### Searching crystals of three elements for a target effective hole mass

Which of 12 crystals of three elements has an effective hole mass of 1.32 mₑ, within 0.08 mₑ? The effective hole mass is calculated with PBE in CP2K 2026.2, one candidate at a time. Structural relaxation had been done earlier, with r2SCAN. Values of the band gap for all candidates come from earlier calculations and are shown here.

```
candidate,structure,band gap (eV)
AlBP2,P3m1,0.595
HfSiSe4,I4_1/amd,0.604
ZrTi3O8,Immm,1.913
Al3Sb2As,Cm,0.760
ZrAl2O5,Cmcm,4.879
Hf3TiO8,I-42m,3.400
Si2GeO6,C2/c,3.606
SiSn3O8,C2/m,1.238
Nb2Pb4O9,P-3m1,2.296
GaAlP2,Cm,0.749
MgZnO2,R-3m,2.224
HfSiS4,I4_1/amd,1.537
```

In earlier results for crystals of three elements, a larger effective hole mass is mostly found together with a larger band gap. This helps in picking the next candidate.

Starting with Hf3TiO8, the calculation gives 1.60 mₑ. The result is too high. Turning to a smaller band gap, the next candidate is Nb2Pb4O9 (2.296 eV), which gives 1.42 mₑ. The last two results, joined by a straight line, point to a band gap of about 1.683 eV. Running HfSiS4 (1.537 eV), the nearest remaining, gives 0.96 mₑ. A straight line through the last two results puts the target at a band gap of about 2.131 eV. Of the candidates left, MgZnO2 comes nearest (2.224 eV), and it gives 1.17 mₑ. The search stops without a match. Based on the values obtained so far, a suitable crystal would need a band gap from 2.224 eV to 2.296 eV, and no remaining candidate has one in that range. Of the crystals computed, Nb2Pb4O9 came nearest, with 1.42 mₑ.